### Selecting from crystals of space group P3m1 by Young's modulus

Which of 9 crystals of space group P3m1 has a Young's modulus of 73.1 GPa, within 7.0 GPa? The search answers this by calculating one candidate at a time with PET-MAD-S 1.6 in UPET.

The table shows the mean nearest-neighbour distance for each candidate. These values were obtained in earlier calculations.

```
candidate    mean nearest-neighbour distance (Å)
ZrSi2C3                                     1.93
Zn2Be2SeS3                                  2.20
Mg3Cd3Te5Se                                 2.76
Al3SbPN                                     2.18
GePb2C                                      2.43
B3P2N                                       1.77
NbGaN2                                      1.97
MgZn3Te2Se2                                 2.55
Ga2InBi3                                    2.78
```

Among crystals of space group P3m1, a larger mean nearest-neighbour distance mostly goes with a lower Young's modulus. The search uses this to pick candidates.

MgZn3Te2Se2 is calculated first. It gives 56.8 GPa.

The target is higher than this. A smaller mean nearest-neighbour distance is needed. GePb2C, with 2.43 Å, yields 61.2 GPa.

The straight line through the last two results points to a mean nearest-neighbour distance of about 2.11 Å. The next candidate is Al3SbPN, at 2.18 Å. Its value is 71.6 GPa.

The tolerance is met. The search ends after three runs.